Searching films that contain nitrogen for a target electron affinity

Among 13 films that contain nitrogen, we look for one with an electron affinity of 3.003 eV ± 0.080 eV. Candidates are calculated one by one with PBE+D3 in GPAW. The geometries come from a prior relaxation with PBE. The band gap of every candidate is known from earlier calculations and listed below.

```
candidate         crystal structure                    film  band gap (eV)
Al5GaN6(10-10)                 P31m                  14.1 Å          2.918
AlB3N4(11-20)                  P3m1                   6.8 Å          2.250
Ga4In2AsP4N(100)                  –   8 Å, N at the surface          0.971
Ge15P2N18(0001)                   –   8 Å, P at the surface          0.909
AlN(10-10)                 P6_3/mmc                   8.6 Å          1.745
Ga2PN(11-20)                      –   8 Å, N at the surface          0.842
Ge15Sb2N18(0001)                  –  8 Å, Sb at the surface          0.718
GaInAsN(11-20)                 P3m1                   7.4 Å          0.317
Si3N4(0001)                  P6_3/m                   5.9 Å          2.238
AlGa2As2N(010)                 Imm2                   7.7 Å          0.184
Ge15As2N18(0001)                  –  8 Å, As at the surface          0.855
Ge3N4(0001)                       –   8 Å, N at the surface          0.636
Ge2N2O(010)                  Cmc2_1                  11.7 Å          1.732
```

Earlier results for films that contain nitrogen show that those with a larger band gap mostly have a smaller electron affinity. This guides the choice. Ge15Sb2N18(0001) is calculated first and gives 4.204 eV. The value is too high. Moving to a larger band gap, we take Si3N4(0001), whose band gap is 2.238 eV, and obtain 3.690 eV. Since the value exceeds the target, we pick Al5GaN6(10-10), with a larger band gap of 2.918 eV. Its result is 2.939 eV. The result meets the target, so this crystal ends the search.